This memo reports a search for the biaxial strain in the (001) plane at which TiO2 (I4_1/amd) has a band gap of 2.388 eV, to within 0.030 eV. All runs use PBE in SIESTA. Only the following settings can be checked: -3, -1.5, 0, +1.5 and +3 %.

The first run, at 0 %, gives 2.065 eV.

Since the value is too low and the direction is not yet known, a second run was made at -3 %. It gives 2.388 eV. Since this is within tolerance, the search ends after two runs.